**Which of the crystals of four elements reaches a chosen Debye temperature**

Among 12 crystals of four elements, we seek a Debye temperature of 599.8 K, allowing a deviation of 10.0 K. Calculations with SevenNet-l3i5 in SevenNet proceed one candidate at a time.

The table below lists the volume per atom for every candidate, taken from earlier calculations.

```json
[
  {"candidate": "LaInAu2O4", "structure": "C2/m", "volume per atom (Å³)": 17.717},
  {"candidate": "Al3AsPN", "structure": "P3m1", "volume per atom (Å³)": 17.938},
  {"candidate": "NaLiCu2O4", "structure": "P-1", "volume per atom (Å³)": 10.956},
  {"candidate": "YScGaN3", "structure": "Cm", "volume per atom (Å³)": 14.372},
  {"candidate": "Zn2CdHg3Te6", "structure": "P3m1", "volume per atom (Å³)": 34.386},
  {"candidate": "Zr2TiSiO8", "structure": "I-4m2", "volume per atom (Å³)": 12.000},
  {"candidate": "BaSrCdP2", "structure": "Cmc2_1", "volume per atom (Å³)": 29.134},
  {"candidate": "HfSn3Se2S6", "structure": "C2", "volume per atom (Å³)": 25.117},
  {"candidate": "AlInCu2Te4", "structure": "I-4", "volume per atom (Å³)": 29.550},
  {"candidate": "Co2NiPd3Si3", "structure": "Pm", "volume per atom (Å³)": 12.868},
  {"candidate": "HfCr2CN2", "structure": "I4/mmm", "volume per atom (Å³)": 10.257},
  {"candidate": "Zr2TaC2N", "structure": "P-3m1", "volume per atom (Å³)": 12.186}
]
```

The choice of the next candidate follows a trend seen in earlier results for crystals of four elements: a larger volume per atom mostly comes with a lower Debye temperature.

1. The search starts with Co2NiPd3Si3. Its Debye temperature is 357.2 K.
2. The value lies below the target. We therefore choose NaLiCu2O4, with a smaller volume per atom of 10.956 Å³, and obtain 409.5 K.
3. We are below the target and move to HfCr2CN2, whose volume per atom of 10.257 Å³ is smaller. This gives 602.1 K.

The crystal therefore satisfies the condition, and the search stops here.